A minimum direct gap of 0.59 eV, within 0.10 eV, is sought among 11 crystals of four elements, calculating the candidates one by one with PBE in the unnamed code. The table below lists the formation energy of every candidate, taken from earlier calculations.

| candidate | formation energy (eV/atom) |
|---|---|
| Al2Ga3InN6 (Cm) | −0.616 |
| Ba4CaZr5O15 (Cmmm) | −3.249 |
| GaInCdO4 (R3m) | −1.473 |
| La2YScO6 (Pm) | −3.417 |
| BaMgTi2O6 (R3m) | −2.861 |
| Mg6TeSe4S (P3m1) | −1.207 |
| Cd7HgSe2S6 (Cm) | −0.585 |
| Tl2Cd2I3Cl3 (P-4m2) | −0.846 |
| BaSr2Ti3O9 (P-3m1) | −3.120 |
| Al2In2AsP3 (Amm2) | −0.400 |
| Tl2SnPbI6 (P4/mmm) | −0.617 |

In crystals of four elements, as earlier results show, the minimum direct gap mostly falls as the formation energy rises, being smaller where the formation energy is higher, and the choice follows this.

The calculation for BaSr2Ti3O9, taken first, yields 2.03 eV. Since the result is too high, GaInCdO4 is taken next, with its higher formation energy of −1.473 eV/atom. It gives 0.63 eV. This crystal matches the target, and the search ends here.